**Crystals of three elements: looking for a chosen density**

The aim is to find, among 8 crystals of three elements, one whose density is 16.95 g/cm³ to within 0.20 g/cm³. Each candidate is calculated in turn with r2SCAN, using VASP 6.6.1.

For every candidate, the mean atomic mass is known in advance. Here they are:

| candidate | mean atomic mass (u) |
|---|---|
| Mg5Te4S (R3m) | 66 |
| CuPbSe2 (P4/mmm) | 107 |
| Na3BiO4 (P2/c) | 43 |
| GaInAs2 (I-42d) | 84 |
| Ga3Sb2As (Imm2) | 88 |
| Al2SbP (P-4m2) | 52 |
| Li2GeSe3 (Imm2) | 54 |
| Pd5Pt3W4 (C2) | 154 |

Past results for crystals of three elements point the way: a higher mean atomic mass has mostly come with a higher density, and the choice follows from that.

The search begins with Mg5Te4S. Its density is 3.52 g/cm³. Too low a value calls for a higher mean atomic mass. The candidate Pd5Pt3W4, with 154 u, is calculated next and gives 17.07 g/cm³. That matches the target of 16.95 g/cm³, and the search ends after two runs.